# Which of the crystals of three elements has the transverse speed of sound I was after

To find which of 11 crystals of three elements reaches a transverse speed of sound of 4.2 km/s (within 0.1 km/s), I ran PET-OMAD-S in UPET on one candidate after another. The table below gives the known mean atomic mass of each candidate.

```
candidate  structure  mean atomic mass (u)
TiTaN2         P-3m1                 64.21
Nb2SiC         P-6m2                 56.48
LiHfGa         P-6m2                 85.05
AlBAs2         P-4m2                 46.91
Cs3TaO8        I-42m                 58.97
Si10SnC         C222                 34.30
Nb2MoB6         R-3m                 38.51
Pb4TeS3        Pm-3m                131.57
Al4AsP3         P3m1                 34.47
TaSi5Ge6          C2                 63.10
TaZnSb2          R3m                122.46
```

For crystals of three elements, earlier results show that those with a higher mean atomic mass mostly have a lower transverse speed of sound, so I used that to guide the choice.

The first candidate is TaSi5Ge6, and its transverse speed of sound comes out as 2.4 km/s. The value is too low, so Si10SnC is tried next for its lower mean atomic mass of 34.30 u. It gives 4.2 km/s. So this is the crystal I was looking for.